This entry records a search over strain along [0001] under uniaxial stress for AlNi4As3 (P-6m2). The target is a mean nearest-neighbour distance of 2.3947 Å, within 0.0005 Å, and each run is a PET-MAD-S 1.6 calculation in UPET. The available runs cover -1.5, -1, -0.5 and 0 % and nothing in between.

The run at -1 % comes out at 2.3901 Å. At this point the value was too low, and it is known that stretching a crystal usually moves its atoms apart. Following that, I tried -0.5 %, which gave 2.3933 Å.

That moved toward the target without reaching it. Next is 0 %, further on, which gives 2.3957 Å. The search ends without a match. The target, 2.3947 Å, falls between the results for the neighbouring settings -0.5 % and 0 %, and neither of them is close enough. I list 0 % as the nearest, with 2.3957 Å. Interpolating linearly between the two, I would expect the target at about -0.21 %.